### Selecting from films with (100) faces by band gap

Which of 11 films with (100) faces has a band gap of 3.41 eV, within 0.06 eV? We calculate the band gap one candidate at a time with WC in SIESTA 5.4.2.

From earlier calculations, the candidates have the following mean nearest-neighbour distances:

| candidate | crystal structure | film | mean nearest-neighbour distance (Å) |
|---|---|---|---|
| Mg3ZnCd2O6(100) | – | 13 Å, Cd at the surface | 2.1061 |
| Nb3GaSi3As2(100) | – | 10 Å, Ga at the surface | 2.5816 |
| LiCuO2(100) | C2/m | 5.0 Å | 1.9032 |
| NbMo(100) | – | 8 Å, Mo at the surface | 2.6726 |
| Al4CuPt(100) | I422 | 12.2 Å | 2.5231 |
| MgZnPb2(100) | – | 11 Å, Zn at the surface | 3.0592 |
| NaZnSb(100) | P4/nmm | 8.8 Å | 2.8172 |
| GaIn2P3(100) | I-4m2 | 4.0 Å | 2.4233 |
| Nb3Si3GeAs2(100) | – | 10 Å, Ge at the surface | 2.5768 |
| In3As2N(100) | Imm2 | 8.0 Å | 2.3144 |
| LaVO4(100) | I4_1/amd | 3.8 Å | 1.8305 |

For films with (100) faces, earlier results link a larger mean nearest-neighbour distance mostly to a smaller band gap. This guides the selection. First, MgZnPb2(100) is calculated: 0.00 eV. Too low. A smaller mean nearest-neighbour distance is needed, so LaVO4(100) (mean nearest-neighbour distance 1.8305 Å) is calculated, giving 3.42 eV. This is the crystal sought, found after two runs.